Calculations with WC in GPAW show at which biaxial strain in the (001) plane the in-plane stress of AlAs (zinc blende) comes to −1.1 GPa, within 0.1 GPa. We can compute results at -1, -0.5, +0.5 and +1 %, and at no other setting.

The search begins at −0.5 %, with a result of −0.5 GPa. The value so far is too high. It is known that more stretching needs more tensile stress. The next run therefore used −1 % and gave −1.1 GPa. The value falls within the tolerance. The search took two runs in all.